For Pt2Si (I4/mmm), the pressure was sought at which the c-axis product of resistivity and mean free path equals 6.189 ×10⁻¹⁶ Ω m², within 0.010 ×10⁻¹⁶ Ω m². The answer was obtained from PBEsol calculations in VASP 6.6.1. Runs can only be carried out at the following settings: 0, 1.5, 3 and 6 GPa.

The first run, at 0 GPa, gave 6.275 ×10⁻¹⁶ Ω m².

Since the first run already used an extreme setting and its value came out too high, the search could only continue in one direction. The next run was made at 1.5 GPa, which gave 6.221 ×10⁻¹⁶ Ω m².

A straight line through the last two runs reaches the target at about 2.4 GPa. The nearest available setting, 3 GPa, was run next and gave 6.184 ×10⁻¹⁶ Ω m².

This agrees with the target of 6.189 ×10⁻¹⁶ Ω m² within the tolerance. In total, three runs were made.

The runs referred to above are summarised in the following table, in the order in which they were performed.

```
pressure (GPa),c-axis product of resistivity and mean free path (×10⁻¹⁶ Ω m²)
0,6.275
1.5,6.221
3,6.184
```